Search among films with (11-20) faces for a set ionisation energy

The aim is to find which of 13 films with (11-20) faces has an ionisation energy of 5.42 eV, to within 0.08 eV. The ionisation energy is calculated for one candidate at a time with PBEsol in VASP 6.6.1. The geometries come from an earlier relaxation with PBE.

Each candidate's band gap is already known from earlier work and is given in the table below.

| candidate | crystal structure | film | band gap (eV) |
|---|---|---|---|
| GaIn2Sb2As(11-20) | P3m1 | 9.0 Å | 0.7 |
| BN(11-20) | wurtzite | 12.8 Å | 4.0 |
| InCuO2(11-20) | R3m | 3.5 Å | 0.8 |
| ZnCdSeS(11-20) | P3m1 | 6.1 Å | 2.0 |
| ZnBe3Te2S2(11-20) | R3m | 9.6 Å | 1.7 |
| LiNbO3(11-20) | R3c | 5.2 Å | 3.3 |
| In2BAs3(11-20) | P3m1 | 8.1 Å | 0.6 |
| Ge(11-20) | P6_3/mmc | 8.1 Å, H-capped | 1.3 |
| SnC(11-20) | wurtzite | 5.4 Å, H-capped | 2.9 |
| KTiS2(11-20) | R-3m | 3.7 Å | 0.2 |
| Al2GaIn2P5(11-20) | R3m | 4.0 Å | 2.0 |
| ZnGeAsP(11-20) | R3m | 8.0 Å | 0.2 |
| BP(11-20) | R-3m | 8.1 Å | 0.3 |

For films with (11-20) faces, previous results suggest that the ionisation energy is mostly higher when the band gap is larger, and the candidates are chosen with this in mind.

1. First, ZnGeAsP(11-20) is calculated: 4.96 eV.
2. As the result is too low, the search moves to a larger band gap, choosing InCuO2(11-20) (0.8 eV). This gives 5.27 eV.
3. A linear estimate from the last two results points to a band gap of roughly 1.1 eV. The closest remaining candidate is Ge(11-20), at 1.3 eV, which gives 4.65 eV.
4. For Ge(11-20) the result moves away from the target, which shows that the band gap does not decide everything. As the result is too low, the search moves to a larger band gap, choosing Al2GaIn2P5(11-20) (2.0 eV). This gives 5.73 eV.
5. A straight line through the last two results puts the target at a band gap of about 1.8 eV. Of the candidates left, ZnBe3Te2S2(11-20) comes nearest (1.7 eV), and it gives 5.41 eV.

That matches the target of 5.42 eV, and the search stops after five runs.